## Finding the strain along [001] under uniaxial stress that gives BaSrTi2O6 (Pmm2) a wanted density

For BaSrTi2O6 (Pmm2) I look for the strain along [001] under uniaxial stress that brings the density to 5.554 g/cm³ within 0.006 g/cm³. The runs are SCAN calculations done in VASP. For this question I am restricted to runs at 0, +0.8, +1.6 and +2.4 %.

The first run, at 0 %, gives 5.572 g/cm³.

I next try +0.8 %, because the current value is too high and stretching a crystal usually lowers its density. The run gives 5.543 g/cm³. I end the search without a match. Between 0 % and +0.8 %, two neighbouring settings, the result passes 5.554 g/cm³, yet both fall outside the tolerance. Of the two, +0.8 % comes closest with 5.543 g/cm³. Interpolating linearly, I place the target at about +0.50 %.